## Which pressure gives ZnAu (CsCl type) the volume per atom we want?

At which pressure does the volume per atom of ZnAu (CsCl type) reach 14.6 Å³, to within 0.1 Å³? Calculations with r2SCAN in GPAW 26.7.0 can answer that. Not every setting is open to calculation. Runs can be carried out at 0, 4, 8 and 12 GPa only.

At 4 GPa, the starting point, the result is 15.3 Å³. The result so far is too high, and physics points the way: pressure lowers the volume per atom. Moving accordingly to 12 GPa gives 14.6 Å³. That meets the target within the tolerance, so no further runs are needed.